The aim is to find the share of Zn replaced by Cd at which the lattice parameter b of MgZn5O6 (Cm) reaches 3.584 Å, within 0.010 Å. This is determined by a series of PBE calculations in GPAW. Calculations are available only at the following settings: 0, 40, 60, 80 and 100 %.

The first run, at 80 %, gives 3.501 Å. The value is too low. Since one run alone does not indicate the direction, a further calculation is performed at 40 %. It yields 3.389 Å. This step went in the wrong direction, so the search turns to 100 %, on the opposite side. The result is 3.578 Å. The target of 3.584 Å is thereby met within the tolerance, and the search stops here.